## A search among crystals of space group P3m1 for a given mean nearest-neighbour distance

A search was undertaken among 14 crystals of space group P3m1 for a mean nearest-neighbour distance of 2.350 Å, within 0.020 Å. Candidates are treated individually, with r2SCAN+D3(BJ)-ATM in the unnamed plane-wave code. The known values of mean atomic mass for the candidates are collected in the table below.

| candidate | mean atomic mass (u) |
|---|---|
| Ga3InTeSeS2 | 74.33 |
| SnSeS | 76.58 |
| SiSeS | 46.37 |
| Al3GaP2N2 | 30.08 |
| Al3Sb2As | 66.56 |
| Zn4SeS3 | 54.58 |
| GeSeS | 61.22 |
| Ga4TeSeS2 | 68.70 |
| InBPN | 42.65 |
| PtTeSe | 133.88 |
| Cd4SeS3 | 78.10 |
| Mo2Se3S | 76.81 |
| ReMo3Se3S5 | 72.61 |
| Zn4TeSe3 | 78.25 |

Within crystals of space group P3m1, earlier results suggest that the mean nearest-neighbour distance is mostly larger where the mean atomic mass is higher. The candidates are chosen with this in mind. The first candidate is GeSeS, whose mean nearest-neighbour distance comes out as 2.468 Å. The result lies above the target. Accordingly, SiSeS was selected, whose mean atomic mass of 46.37 u is lower. Its calculation yielded 2.370 Å. This crystal meets the requirement, and the search is accordingly closed.